### Finding the pressure that gives AlIr (CsCl type) a target density

The target here is a density of 13.558 g/cm³ for AlIr (CsCl type), accepted within 0.020 g/cm³. Runs at different values of the pressure are calculated with r2SCAN in VASP until one meets it. The set of settings for which runs can be carried out is fixed to 0, 2.5, 5 and 7.5 GPa.

The search starts at 5 GPa, where the result is 13.821 g/cm³. The next setting follows from the fact that pressure raises the density. Since the value so far is too high, the run is made at 2.5 GPa, and the result is 13.694 g/cm³. From the last two runs, a linear estimate puts the target at about -0.2 GPa. The run is made at 0 GPa, the nearest available setting, and gives 13.563 g/cm³. That is close enough to the target of 13.558 g/cm³, and the search stops after three runs.